Using the unnamed code with PBEsol, we search for the strain along [1-100] under uniaxial stress at which the density of Ru4Si3Ge (R3) comes to 8.74 g/cm³ within 0.01 g/cm³. The choice is restricted to the settings -2.4, -1.2, 0, +1.2 and +2.4 %, since runs are possible at these values only.

Our first run is at 0 % and gives 8.83 g/cm³.
It is well established that stretching a crystal usually lowers its density. With the current value too high, the sensible next choice is +1.2 %, and it yields 8.78 g/cm³.
A linear estimate from the last two results puts the target near +2.2 %. We therefore run at +2.4 %, the closest available setting, and obtain 8.74 g/cm³.
The result falls within the tolerance, which completes the search in three runs.